### Which biaxial strain in the (001) plane brings Cd4Te2SeS (Pm) to the wanted density

Here is how I looked for the biaxial strain in the (001) plane that brings the density of Cd4Te2SeS (Pm) to 5.733 g/cm³, within 0.010 g/cm³. All runs used PBEsol in VASP 6.6.1. Only -2.4, -1.2, 0, +1.2 and +2.4 % are available as settings for these runs.

I started at −1.2 %, which gave 5.667 g/cm³.

With the current value too low, and given that stretching a crystal usually lowers its density, the sensible next step was −2.4 %. It produced 5.729 g/cm³.

That was close enough, so the search ended after two runs.